We search among 11 crystals that contain tungsten for one whose band gap equals 1.236 eV to within 0.010 eV. Each candidate is calculated in turn, using HSE06@PBE in GPAW. The structures used here were not relaxed with the same method but had been relaxed beforehand with r2SCAN+rVV10.

We already have the mean atomic mass for all candidates, and it is listed below.

| candidate | structure | mean atomic mass (u) |
|---|---|---|
| WMo3Te6Se2 | P3m1 | 116.3 |
| WMo3S8 | Pmm2 | 60.7 |
| WMo3Se8 | Pmm2 | 92.0 |
| WSe2 | P6_3/mmc | 113.9 |
| W2MoO6 | P3m1 | 62.2 |
| WMo3Te4Se3S | Pm | 104.3 |
| W2Mo2TeSe7 | Cm | 103.3 |
| WCl6 | Im-3m | 56.6 |
| WTeSe | Pm | 130.1 |
| W2Mo2Te5Se3 | P3m1 | 119.5 |
| W4TeSe4S3 | Pm | 106.3 |

Earlier results for crystals that contain tungsten show that those with a higher mean atomic mass mostly have a smaller band gap. This trend guides the choice of which candidate to try next.

For the first candidate, WCl6, the band gap is found to be 3.212 eV. Being above the target, the result points toward a higher mean atomic mass, so we calculate WTeSe (130.1 u) and find 1.230 eV. This is within the tolerance around the target of 1.236 eV, so the crystal sought has been found.